# Finding a target density among crystals of three elements

Using VASP 6.6.1 with r2SCAN, we calculate the density of 10 crystals of three elements one at a time, until one reaches 5.4 g/cm³ within 0.2 g/cm³. For every candidate the mean atomic mass is known in advance, as listed below.

| candidate | mean atomic mass (u) |
|---|---|
| CaMoO3 (I4/mcm) | 36.8 |
| CdSnSe2 (R-3m) | 97.3 |
| ZrTaB2 (P4/mmm) | 73.4 |
| LiTaSe3 (R-3c) | 85.0 |
| Mg3CdSe4 (P-43m) | 62.7 |
| NiCu5Sn2 (Pmm2) | 76.7 |
| Y2AlSi2 (Immm) | 52.2 |
| Ba3Al2Pb2 (Immm) | 125.8 |
| PdCN2 (P6_3/mmc) | 36.6 |
| RbTaN2 (R-3m) | 73.6 |

Earlier results for crystals of three elements show that those with a higher mean atomic mass mostly have a higher density. We use this to guide the choice of candidates.

We begin with NiCu5Sn2, which gives 9.3 g/cm³.

That lies above the target, so we look for a lower mean atomic mass. The choice is PdCN2, whose mean atomic mass is 36.6 u, and the result is 5.4 g/cm³.

Since this falls within the tolerance, this crystal is the answer, found after two runs.